For GaGe2BiTe5 (P3m1), the strain along [1-100] under uniaxial stress is varied until the volume per atom is within 0.020 Å³ of 29.483 Å³. The runs use r2SCAN+rVV10 in VASP. No runs can be made at settings other than 0, +1, +2 and +3 %.

The initial run is at 0 %. It gives 29.070 Å³. The last result is too low. Given that stretching a crystal usually gives it more volume, the search moves to +2 %. This setting yields 29.383 Å³.

Fitting a straight line to the last two results puts the target near +2.6 %. The run is made at +3 %, the nearest available setting, giving 29.493 Å³. This meets the target within the tolerance. The search ends after three runs.

For reference, all runs are tabulated below in the order of execution.

| strain (%) | volume per atom (Å³) |
|---|---|
| 0 | 29.070 |
| 2 | 29.383 |
| 3 | 29.493 |